The question is at which strain along [1-100] under uniaxial stress the minimum direct gap of GaSe (R3m) reaches 1.392 eV, within 0.020 eV. I approached it with r2SCAN calculations in VASP 6.6.1. Before these calculations, the structures were relaxed with a different method, HSE06+D3. No settings other than -2, -1, 0, +1 and +2 % can be used for the runs.

At 0 %, the calculation gives 1.493 eV.
Because the result is too high and the trend is not yet known, I ran a second calculation at -2 %. The result was 1.672 eV.
A straight line through the last two runs reaches the target at about +1.1 %. The nearest available setting is +1 %, which gave 1.399 eV.
This lies within the tolerance, so the search ends here.